# Selecting from crystals that contain iridium by volume per atom

This entry identifies which of 11 crystals that contain iridium has a volume per atom of 13.279 Å³, within 0.300 Å³. It calculates the volume per atom for one candidate at a time with PBE in VASP.

The candidates and their known mean atomic masses are as follows.

```
candidate            mean atomic mass (u)
Ti2IrRuO8 (Cmm2)                     43.1
PdIr (WC type)                      149.3
Hf2FeIr5B2 (P4/mbm)                 139.6
HfIrSi2 (Pmma)                      106.7
TiTa2IrO8 (Imm2)                     60.8
GaIr2Sn (P-6m2)                     143.2
Nb3Ni2Ir (Pmma)                      98.1
LaIr5 (P6/mmm)                      183.3
Ni3IrSi2Ge2 (I4mm)                   71.2
Pd3Ir (Cu3Au type)                  127.9
CuAgIrMo (P3m1)                     114.9
```

The search relies on a trend from earlier results for crystals that contain iridium: where the mean atomic mass is higher, the volume per atom is mostly larger as well.

The first result, for GaIr2Sn, is 18.370 Å³.

The value is too high, so TiTa2IrO8, with a lower mean atomic mass of 60.8 u, comes next and gives 11.553 Å³.

A linear estimate from the last two results places the target near a mean atomic mass of 81.7 u. The closest candidate left is Ni3IrSi2Ge2, at 71.2 u, which yields 13.165 Å³.

This crystal is the one the search looks for, so the search stops here.